The pressure is sought at which PdTe2 (CdI2 type) has a change in volume per atom of -6.1 %, within 0.3 %, using calculations with r2SCAN in GPAW. No settings other than 2, 4, 6 and 8 GPa were accessible to the calculations.

At 2 GPa, the first run yields -3.3 %. The first run, at the extreme end of the available settings, gives a value above the target, so only the settings on one side remain. The next is 6 GPa, which gives -8.1 %. By a linear estimate from the last two runs, the target lies at about 4.3 GPa. The nearest setting, 4 GPa, yields -6.0 %. With this value inside the tolerance, no further runs are needed.